**Finding the right share of Ga replaced by Al for a chosen volume per atom in Ga4SbAs2P (P-42m)**

The aim here is to find the share of Ga replaced by Al at which Ga4SbAs2P (P-42m) has a volume per atom of 24.408 Å³, give or take 0.005 Å³, using calculations with PBE in VASP. The choice is limited, as the calculations can be carried out only at 0, 25, 50, 75 and 100 %.

The first run, at 100 %, gives 24.385 Å³. The search began at an extreme setting, and the result came out too low. That leaves settings on one side only. Trying 75 % next gives 24.410 Å³. That is within the tolerance, so the search stops here. To hit 24.408 Å³ exactly, interpolation between the runs suggests a setting of about 77.0 %.